## The biaxial strain in the (001) plane at which ZrZnAgC2 (I-4m2) reaches a given mean nearest-neighbour distance

This part of the data set asks at which biaxial strain in the (001) plane the mean nearest-neighbour distance of ZrZnAgC2 (I-4m2) reaches 2.116 Å, within 0.001 Å. The answer comes from calculations with PBE in GPAW. Within this data set, results can only be looked up at -2.4, -1.6, -0.8 and 0 %.

Starting at 0 %, the calculation gives 2.128 Å. We know that stretching a crystal usually moves its atoms apart. With the value so far too high, the next run is placed at -0.8 %. It gives 2.124 Å. The last two runs define a straight line that meets the target at about -2.40 %. The nearest setting available is -2.4 %, where the calculation gives 2.116 Å. That lies close enough to the target of 2.116 Å, so no further runs are needed.